Using MACE-MPA-0+D3(BJ) in MACE 0.3.16, we look for the biaxial strain in the (001) plane at which LiInO2 (I4_1/amd) has an in-plane stress of 6.4 GPa, give or take 0.7 GPa. In this workflow the setting can take the values -3, -1.5, +1.5 and +3 % and nothing in between.

At +1.5 %, the first calculation gives 3.3 GPa.

So far the result is too low, and more stretching needs more tensile stress. The search therefore moves to +3 %, on the side that corrects this, and obtains 6.0 GPa.

That is close enough to 6.4 GPa to fall within the tolerance, and the search stops after two runs.